We asked at which thickness of a film with (110) faces the mean nearest-neighbour distance of NaNO2 (Imm2) reaches 1.5497 Å, to within 0.0005 Å, and answered this with r2SCAN calculations in VASP 6.6.1. The setting can take only the values 5.9, 8.9, 11.9 and 14.8 Å, and no other values were available for the calculations.

The first run, at 11.9 Å, gives 1.5478 Å. Because the value is too low and one run gives no direction, we made a second run at 8.9 Å. This yields 1.5442 Å.

The value moved away from the target instead of toward it. A run on the other side, at 14.8 Å, yields 1.5500 Å. This is within the tolerance, so the search is complete.